Here the pressure is varied until the calculated change in volume per atom of AlIr (CsCl type) lies within 0.200 % of -2.757 %. All runs use MACE-MPA-0 in MACE 0.3.16. Runs are possible only at the following settings: 4, 8, 12 and 16 GPa.

The first run, at 4 GPa, gives -1.435 %.

With the starting setting at the edge of what is available and its result above the target, the search can only proceed in one direction. It moves to 12 GPa, where the calculation returns -3.934 %.

Following a straight line through the previous two runs, the target should lie near 8.2 GPa. The nearest setting that can be used is 8 GPa, and it yields -2.735 %.

With this, the target of -2.757 % is met within the tolerance, and no further runs are needed.